For ScInCdO4 (R3m), I'm looking for the biaxial strain in the (0001) plane that gives a mean nearest-neighbour distance of 2.1308 Å ± 0.0010 Å, using SevenNet-l3i5+D3(BJ) in SevenNet 0.13.0. Calculations were possible at 0, +0.8, +1.6 and +2.4 %, and at no other settings.

The first calculation, at 0 %, gives 2.1225 Å. Stretching a crystal usually moves its atoms apart. Given that the value is too low, +0.8 % is the sensible next setting, and it gives 2.1278 Å. The last two runs, joined by a straight line, hit the target at roughly +1.25 %. +1.6 % is the nearest setting I can use, and it gives 2.1330 Å. No setting hits the target. +0.8 % and +1.6 % are neighbours and their results bracket 2.1308 Å, yet both fall outside the tolerance. Best of the two is +1.6 % at 2.1330 Å. Interpolating linearly, the target would be reached near +1.26 %.